## Adjustment of strain along [0001] under uniaxial stress to obtain a prescribed Fermi velocity for CuPt (R-3m)

It is to be determined at which strain along [0001] under uniaxial stress the Fermi velocity of CuPt (R-3m) reaches 7.57 ×10⁵ m/s, within 0.03 ×10⁵ m/s. This is answered by calculations with PBE in VASP. Runs are possible at the following settings only: -2, -1, 0, +1 and +2 %.

The search is started at 0 %, where 7.33 ×10⁵ m/s is found. As the value falls short of the target and the direction of change is not yet known, a further run at +1 % is carried out. It yields 7.46 ×10⁵ m/s. A straight line through the last two runs reaches the target at about +1.8 %. The nearest available setting, +2 %, is used next and gives 7.57 ×10⁵ m/s. The target is thereby met within the tolerance, so no further runs are made.